One candidate at a time, rev-vdW-DF2 calculations in CP2K 2026.2 give the maximum zone-centre phonon frequency without LO shift of 9 crystals of space group R-3m, until one reaches 227.5 cm⁻¹ within 20.0 cm⁻¹.

Earlier calculations give the bulk modulus of each candidate, listed below.

```
candidate  bulk modulus (GPa)
Ge2SeS                     60
Ti2Si                     103
Ga2Te2Se                   41
CaHfAs2                    75
Zr2Si                      99
ScInN2                    185
ScGaN2                    204
Bi2TeS2                    38
CsSr4                       9
```

Earlier results for crystals of space group R-3m show that those with a higher bulk modulus mostly have a higher maximum zone-centre phonon frequency without LO shift. The search uses this to choose the next candidate. The first run, for ScInN2, yields a maximum zone-centre phonon frequency without LO shift of 575.0 cm⁻¹. Too high. The next candidate, CaHfAs2, has a lower bulk modulus of 75 GPa and gives 220.2 cm⁻¹. The result is close enough to the target, and the search stops at this crystal.